Search for a wanted volume per atom among crystals that contain iron

The goal is a volume per atom of 12.88 Å³, within 0.30 Å³, and the candidates are 12 crystals that contain iron. Calculations with LDA in SIESTA are done for one candidate at a time.

Each candidate's mean atomic mass is already available and is shown in the table below.

```
candidate    structure  mean atomic mass (u)
FeCo2Ni2W3        Cmm2                105.33
FeSb2             Pnnm                 99.79
FeAg         CsCl type                 81.86
HfFeNiSi2         Cccm                 69.84
FeCoNiPt          Pmmm                 92.14
Fe2TeSe           P4mm                 79.57
Zr2Mn3Fe3N2      P-4m2                 54.28
FePd         CsCl type                 81.13
Hf2NbFeO8         Cmm2                 52.81
FeSi         CsCl type                 41.97
Zr2Fe           I4/mcm                 79.43
FeRuBi2O6           R3                 67.09
```

Earlier results for crystals that contain iron show that those with a higher mean atomic mass mostly have a larger volume per atom. This guides the choice of candidates.

Starting with Fe2TeSe, the calculated volume per atom is 18.28 Å³.

That is too high. A candidate with a lower mean atomic mass is needed, so FeSi (41.97 u) comes next and gives 10.00 Å³.

A linear estimate puts the target at a mean atomic mass of about 55.05 u. Of the remaining crystals, Zr2Mn3Fe3N2 comes closest with 54.28 u, and its calculation gives 10.78 Å³.

Since the value is too low, the next choice is FeRuBi2O6, with a higher mean atomic mass of 67.09 u. The result is 11.66 Å³.

This is too low, so the next candidate has a higher mean atomic mass: HfFeNiSi2, whose mean atomic mass is 69.84 u. It gives 12.89 Å³.

This is the crystal the search was looking for.